Our target is a volume per atom of 11.282 Å³ for GaCuO2 (R3m), with a tolerance of 0.020 Å³. The setting we vary is the biaxial strain in the (10-10) plane, and each run uses LDA in VASP 6.6.1. The available settings are -1.2, 0, +1.2 and +2.4 %. Calculations at any other setting cannot be requested.

A first run at +2.4 % yields 11.663 Å³.
The next run uses +1.2 %. It was chosen because the value so far is too high and because stretching a crystal usually gives it more volume. The result is 11.542 Å³.
From a straight line through the last two points, the target should lie near −1.4 %. The nearest setting we can use is −1.2 %, and it gives 11.288 Å³.
The result is within the tolerance, which ends the search.